## Adjusting the strain along [0001] under uniaxial stress to obtain a chosen volume per atom for NbSiC2 (P3m1)

Using VASP with r2SCAN, runs at several settings were made to find the strain along [0001] under uniaxial stress at which the volume per atom of NbSiC2 (P3m1) is 12.072 Å³, within 0.020 Å³. Only the settings -2.4, -1.2, 0, +1.2 and +2.4 % were available for the runs.

At +1.2 %, the first calculation gives 12.291 Å³. Physics gives a clear hint here: stretching a crystal usually gives it more volume. With the value too high, the next setting to try was -1.2 %, and it produced 12.137 Å³. According to a straight line through the last two points, the target lies at about -2.2 %. The nearest setting that can be used is -2.4 %, which gives 12.070 Å³. This meets the target of 12.072 Å³ within the tolerance, which brought the search to an end.